Calculations with r2SCAN in VASP are used to find out at which biaxial strain in the (001) plane the density of ZnHgSeS (Pmm2) equals 6.60 g/cm³, within 0.01 g/cm³. Only the following settings are available for runs: -3, -1.5, 0, +1.5 and +3 %.

A first calculation at 0 % yields 6.45 g/cm³. Because stretching a crystal usually lowers its density, a result that is too low points toward -3 %. Running at -3 %, we obtain 6.60 g/cm³. That is within the tolerance, and the search is complete.